# Finding the share of Zn replaced by Mg that gives ZnO (rock salt) a chosen band gap

What share of Zn replaced by Mg brings the band gap of ZnO (rock salt) to 0.9 eV? We accept anything within 0.1 eV and find it with PBEsol calculations in Quantum ESPRESSO. The list of possible settings is short: 0, 12.5, 62.5, 75 and 100 %. Nothing outside that list can be run.

We begin at 12.5 %, which gives 1.1 eV. The result is too high, and we need a second point to know which way to move. At 75 % we get 2.2 eV.

If we draw a straight line through the last two points, it hits the target near 1 %. So we run at 0 %, the closest available setting, and get 0.9 eV. That meets the target: at 0 % the value is 0.9 eV, close enough to 0.9 eV. It took three runs in total.